Here we go through 8 films with (10-10) faces, calculating the electron affinity of one at a time with PBE in GPAW with local orbitals, until one reaches 4.03 eV within 0.07 eV.

Earlier calculations give the band gap for every candidate, as listed here.

```
candidate	crystal structure	film	band gap (eV)
SiC(10-10)	P6_3mc	5.4 Å, H-capped	3.274
GaSb(10-10)	wurtzite	15.2 Å	0.471
MgZnO2(10-10)	R-3m	3.5 Å	1.417
HgS(10-10)	wurtzite	7.4 Å	0.732
AlN(10-10)	P6_3/mmc	8.6 Å	1.790
InP(10-10)	wurtzite	14.5 Å	0.903
AlAs(10-10)	wurtzite	7.0 Å	1.656
CdS(10-10)	wurtzite	14.6 Å	1.379
```

Earlier results for films with (10-10) faces show that those with a larger band gap mostly have a smaller electron affinity. This guides the choice of candidates.

For MgZnO2(10-10), the first candidate, the electron affinity is 4.17 eV.

Since the value is too high, we move to AlN(10-10), which has a larger band gap (1.790 eV). The result is 3.00 eV.

The result is below the target. Next is AlAs(10-10), with a smaller band gap of 1.656 eV, which gives 3.63 eV.

The search ends here without a match. Going by the results so far and the rule that guided the search, the crystal we want should have a band gap between 1.417 eV and 1.656 eV, but none of the candidates we have not yet tried falls in that range. The closest result was that of MgZnO2(10-10), at 4.17 eV.